Setting the biaxial strain in the (0001) plane to reach a chosen volume per atom in BaMnO3 (P6_3mc)

We want to find the biaxial strain in the (0001) plane at which the volume per atom of BaMnO3 (P6_3mc) reaches 13.8 Å³, within 0.1 Å³. We answer this with calculations using PBEsol in VASP. The runs are limited to -0.75, 0, +0.75 and +1.5 %.

We start at 0 %. The result is 13.4 Å³. The result was too low, so the setting had to change. From physics, stretching a crystal usually gives it more volume. This points to +0.75 %, which gave 13.6 Å³.

Fitting a straight line to the last two runs, we expect the target at about +1.50 %. We run at +1.5 %, as close as we can get. The result is 13.8 Å³. This result is within the tolerance. The search took three runs in total.